Screening of single layers that contain sulfur for a wanted electron affinity

Calculations with PBE in CP2K are made for one candidate at a time, to find which of 14 single layers that contain sulfur has an electron affinity of 3.972 eV within 0.070 eV. Structures relaxed previously with PBE+D3(BJ) were used for these calculations. Earlier calculations give the following values of the band gap for the candidates.

```
candidate,band gap (eV)
ZrHf2SeS5,0.97
PtSn2Se4S2,1.07
Hf4PtSe2S8,0.91
TaWS4,0.00
Hf2TiSnS8,0.67
ZrHf3Se7S,0.53
MoS2,1.80
HfSn2S6,1.03
HfPt2S6,1.34
PtSnS4,1.31
WMo2S6,1.72
W2MoS6,1.85
Re3S4Cl,1.57
NbMoS4,0.00
```

Earlier results for single layers that contain sulfur indicate that a larger band gap mostly comes with a smaller electron affinity, and the candidates are chosen with this in mind.

HfPt2S6 is calculated first and yields 4.824 eV. The value lies above the target. The next candidate, W2MoS6, has a larger band gap (1.85 eV) and yields 3.927 eV. With this result, the search is concluded. This crystal meets the target.